Biaxial strain in the (0001) plane as a means of setting the density of VSnSe2S2 (P3m1)

We seek the biaxial strain in the (0001) plane at which the density of VSnSe2S2 (P3m1) equals 4.85 g/cm³ to within 0.01 g/cm³. The calculations use r2SCAN+D3(BJ) as implemented in VASP. Runs are limited to -1.6, -0.8, 0, +0.8 and +1.6 %, and no intermediate settings are available.

Starting at 0 %, we obtain 4.93 g/cm³. Physically, stretching a crystal usually lowers its density. As the value so far is too high, the next run was made with +0.8 %, which yields 4.89 g/cm³.

The last two results define a straight line that meets the target at about +1.60 %. At +1.6 %, the nearest setting available, the value is 4.85 g/cm³. With this, the target of 4.85 g/cm³ is met within the tolerance, and the search stops here.